Which of 8 crystals of the CdI2 type comes to an elastic constant C12 of 121.17 GPa, within 4.00 GPa, was determined through successive PET-MAD-S 1.6 calculations in UPET, one candidate per run.

The candidates and their formation energy, as known from earlier calculations, are set out below.

| candidate | formation energy (eV/atom) |
|---|---|
| Nb2C | -0.61 |
| V2C | -0.60 |
| Al2In | 0.15 |
| Cu2Ir | 0.06 |
| Ta2C | -0.72 |
| Mg2Pb | -0.02 |
| Al2Sn | 0.25 |
| Al2Pb | 0.31 |

Among crystals of the CdI2 type, a higher formation energy has in earlier results mostly gone with a lower elastic constant C12, which served as a guide in choosing the next candidate.

The search begins with V2C, which gives 87.54 GPa. The value being too low, the search turns to Ta2C, which has a lower formation energy (-0.72 eV/atom). Its calculated value is 138.72 GPa. A linear estimate from the two latest results places the target near a formation energy of -0.68 eV/atom. The nearest remaining crystal is Nb2C (-0.61 eV/atom), which yields 123.37 GPa. Its result meets the target of 121.17 GPa within the tolerance, which identifies it as the crystal sought.